At which biaxial strain in the (0001) plane the density of Si5Ge5Pb2 (P3m1) reaches 5.011 g/cm³, within 0.010 g/cm³, is determined below by a series of MACE-MPA-0 calculations in MACE. The available runs are restricted to the settings -1.6, -0.8, 0, +0.8 and +1.6 %.

The first run, at -1.6 %, gives 5.215 g/cm³. The last value was too high. Because stretching a crystal usually lowers its density, the search continued at -0.8 %, where the value is 5.163 g/cm³. Drawing a straight line through the two most recent results gives about +1.54 % for the target. The run at +1.6 %, the nearest available setting, gives 5.006 g/cm³. This meets the target within the tolerance, and the search is concluded.